## Finding the biaxial strain in the (001) plane at which CoSi2 (fluorite) reaches a given Fermi velocity

We wish to determine the biaxial strain in the (001) plane for which CoSi2 (fluorite) has a Fermi velocity of 7.59 ×10⁵ m/s, allowing a tolerance of 0.01 ×10⁵ m/s. Each trial is a calculation with r2SCAN, carried out in GPAW. Only the settings -3, -2, -1 and 0 % may be used for runs. Intermediate values are not accessible.

Starting at 0 %, we obtain 7.80 ×10⁵ m/s. The first run was made at the extreme setting, and the value obtained is too high. Only settings on one side remain, so −2 % is taken next. It gives 7.72 ×10⁵ m/s. The change was in the right sense but too small. The next run is therefore made further on, at −3 %, and gives 7.59 ×10⁵ m/s. This agrees with the target within the tolerance, and the search concludes.